Among 9 crystals of two elements, one with a maximum zone-centre phonon frequency without LO shift of 128.42 cm⁻¹ (tolerance 20.00 cm⁻¹) is sought. Candidates are calculated one after the other with LDA in GPAW.

The table below gives the bulk modulus of the candidates, as obtained in earlier calculations.

| candidate | structure | bulk modulus (GPa) |
|---|---|---|
| NbC | rock salt | 336.81 |
| LaZn | CsCl type | 57.99 |
| AlAs | rock salt | 91.78 |
| BaIn3 | Cu3Au type | 41.36 |
| Hg2Pd | P4/mmm | 101.85 |
| AlNi | CsCl type | 187.78 |
| GaAs | zinc blende | 76.49 |
| ZnSe | zinc blende | 72.19 |
| HfN | rock salt | 310.38 |

Among crystals of two elements, a higher bulk modulus has mostly gone together with a higher maximum zone-centre phonon frequency without LO shift in earlier results. The search uses this as a guide. A first calculation, for Hg2Pd, yields 192.01 cm⁻¹. That is above the target, so we choose LaZn, whose bulk modulus of 57.99 GPa is lower. It gives 125.15 cm⁻¹. Since this is within the tolerance of the target, no further crystals need to be examined.